## Finding the pressure that gives Zn2Al3InO8 (R-3m) a desired mean nearest-neighbour distance

At which pressure does the mean nearest-neighbour distance of Zn2Al3InO8 (R-3m) come to 1.9312 Å, within 0.0020 Å? We settle this by calculations with PET-MAD-S 1.6 in UPET 0.3.1. Calculations are available only at the following settings: 0, 4, 8 and 12 GPa.

The search opens with a run at 0 GPa, which gives 1.9442 Å.

The value so far is too high. Since pressure usually brings the atoms closer together, the next setting to try is 4 GPa, which gives 1.9320 Å. The result lies within the tolerance of the target value, so no further runs are needed.